Calculations at the PBE+D3(BJ) level in the unnamed code are used here to find, one by one, which of 12 crystals that contain tin has a density of 4.88 g/cm³, within 0.09 g/cm³.

Each candidate comes with a known mean atomic mass, listed here.

| candidate | mean atomic mass (u) |
|---|---|
| VSnS4 (P-3m1) | 50 |
| TiSnS4 (P2/m) | 49 |
| NbSnS4 (P-3m1) | 57 |
| Ge3SnC4 (P3m1) | 48 |
| TaMo2SnSe3S5 (P3m1) | 74 |
| MgSn3O4 (Cm) | 56 |
| HfSnSe4 (P3m1) | 102 |
| HfSn2SeS5 (P3m1) | 73 |
| PtSnS4 (C2/m) | 74 |
| TiSn2Se2S4 (P3m1) | 63 |
| Zr3SnS8 (P-3m1) | 54 |
| Sn2SeS3 (P3m1) | 69 |

The choice of candidates draws on earlier results for crystals that contain tin, in which those with a higher mean atomic mass mostly show a higher density.

The first candidate is VSnS4, with a density of 4.20 g/cm³. Too low. Next is TiSn2Se2S4, whose mean atomic mass of 63 u is higher, with a result of 4.76 g/cm³. Next, Sn2SeS3 is chosen, since its mean atomic mass of 69 u lies nearest to the 66 u given by a straight line through the last two results. It gives 4.90 g/cm³. That matches 4.88 g/cm³ closely enough, so the search stops after three runs.